The task is to find the biaxial strain in the (001) plane at which Ta2Nb2Si3Ge (Pm) has a density of states near the Fermi level of 0.38 states/eV per atom, to within 0.01 states/eV per atom. The calculations use PBEsol in VASP 6.6.1. Only the following settings are available for runs: -1.5, -0.75, 0, +0.75 and +1.5 %.

A first calculation at 0 % yields 0.40 states/eV per atom. The value is above the target. With only one run we do not yet know the direction, so we try +0.75 % and obtain 0.42 states/eV per atom. From a straight line through the last two points we estimate −0.75 %. The closest setting available is −0.75 %, giving 0.38 states/eV per atom. That is within the tolerance, and the search is complete.

The table below lists every run described above, in the order in which it was carried out.

```
strain (%),DOS within 0.2 eV of the Fermi level (states/eV per atom)
0,0.40
0.75,0.42
-0.75,0.38
```